The aim is to identify, among 13 crystals of space group R3m that contain sulfur, a crystal whose maximum zone-centre phonon frequency without LO shift is 226 cm⁻¹ within 7 cm⁻¹. Calculations with PBE in VASP are performed on one candidate at a time.

The mean nearest-neighbour distances of the candidates are known from previous calculations and are given below.

<table>
<tr><th>candidate</th><th>mean nearest-neighbour distance (Å)</th></tr>
<tr><td>KScTeS</td><td>2.871</td></tr>
<tr><td>BaCdSO</td><td>2.597</td></tr>
<tr><td>Cd4HgS5</td><td>2.572</td></tr>
<tr><td>Ti4SeS7</td><td>2.406</td></tr>
<tr><td>KLuTeS</td><td>2.951</td></tr>
<tr><td>CuSbSO</td><td>2.269</td></tr>
<tr><td>Mg5SeS4</td><td>2.474</td></tr>
<tr><td>Hg5Te2Se2S</td><td>2.712</td></tr>
<tr><td>Hg5Se2S3</td><td>2.618</td></tr>
<tr><td>Cu3AuSO</td><td>1.952</td></tr>
<tr><td>NaPSeS</td><td>2.628</td></tr>
<tr><td>Y4CdAs4S</td><td>2.717</td></tr>
<tr><td>CrAgS2</td><td>2.412</td></tr>
</table>

In crystals of space group R3m that contain sulfur, a larger mean nearest-neighbour distance has usually been associated with a lower maximum zone-centre phonon frequency without LO shift. This observation, limited to crystals of space group R3m that contain sulfur, guides the order in which candidates are examined. For Y4CdAs4S, the first candidate, the maximum zone-centre phonon frequency without LO shift is found to be 311 cm⁻¹. Because this value is above the target, the next calculation concerns KLuTeS, whose mean nearest-neighbour distance is larger, at 2.951 Å. It returns 221 cm⁻¹. The result matches the target of 226 cm⁻¹, so this crystal is the one sought, found after two runs.